We searched for the biaxial strain in the (10-10) plane that brought the Fermi velocity of Ga2TeS (R-3m) to 8.44 ×10⁵ m/s, to within 0.01 ×10⁵ m/s, using PBEsol calculations in VASP. Only a fixed set of settings was available for the simulations: -1, -0.5, 0, +0.5 and +1 %.

The initial run was made at 0 % and gave 8.56 ×10⁵ m/s. The first value was too high. Without knowing which way to move, we ran a second calculation at +1 %, which gave 8.44 ×10⁵ m/s. That settled it. The result lay within the tolerance, and two runs had been enough.